### Worked problem: a target ionisation energy among films with (001) faces

Problem: which of 9 films with (001) faces has an ionisation energy of 6.696 eV, within 0.100 eV? The ionisation energy is calculated with PBEsol in VASP, one candidate at a time. Earlier calculations give the following values of mean nearest-neighbour distance for the candidates.

```
candidate        crystal structure                     film  mean nearest-neighbour distance (Å)
ScTaO4(001)                   P2_1                   15.4 Å                               1.9965
ScGaN2(001)                  Fd-3m                    8.7 Å                               2.1289
BaZrS3(001)                   Pnma                   10.4 Å                               2.5916
OsS2(001)                     Pa-3                   11.2 Å                               2.2536
Al2Ga2SiO8(001)               C2/m                   22.3 Å                               1.8049
LaNbO4(001)                 I4_1/a                    5.7 Å                               1.9396
SnO2(001)                     Pbcn                   13.1 Å                               2.0292
BaSe(001)                rock salt                   16.4 Å                               3.2439
Mg2ZnCdO4(001)                   –  12 Å, Cd at the surface                               2.1020
```

Earlier results for films with (001) faces show that those with a larger mean nearest-neighbour distance mostly have a lower ionisation energy. This guides the choice of the next candidate.

The search begins with ScGaN2(001), which gives 4.282 eV. The result lies below the target, so Al2Ga2SiO8(001), whose mean nearest-neighbour distance is smaller at 1.8049 Å, is tried. It gives 6.683 eV. That matches the target of 6.696 eV, and the search stops after two runs.